## Target transverse speed of sound for Li2O (antifluorite): a search over pressure

This workflow looks for the pressure that brings the transverse speed of sound of Li2O (antifluorite) to 6.107 km/s, allowing a deviation of 0.010 km/s, and answers the question with PBEsol calculations in VASP 6.6.1. No runs can be made between the listed settings, which are 0, 2.5, 5 and 10 GPa.

Starting at 0 GPa, the workflow obtains 5.937 km/s. With the starting setting at the edge of what is available and its result below the target, the search can only proceed in one direction. It moves to 2.5 GPa, where the calculation returns 6.032 km/s. Following a straight line through the previous two runs, the target should lie near 4.5 GPa. The nearest setting that can be used is 5 GPa, and it yields 6.109 km/s. This result lies within the tolerance around the target of 6.107 km/s, so the search stops here after three runs.